At what biaxial strain in the (100) plane does the volume per atom of Si10GeSn (Cm) reach 21.0 Å³ within 0.1 Å³? Runs with AM05 in VASP settle this. Calculations are available only at -3, -2, -1 and 0 %, so the answer must be chosen from these settings.

A first calculation at -3 % yields 20.4 Å³.

Because stretching a crystal usually gives it more volume, a value that is too low calls for a move to -2 %. That setting gives 20.7 Å³.

The last two points, joined by a straight line, meet the target at roughly -1.0 %. The closest available setting is -1 %, with a result of 21.0 Å³.

The result is within the tolerance, which ends the search after three runs.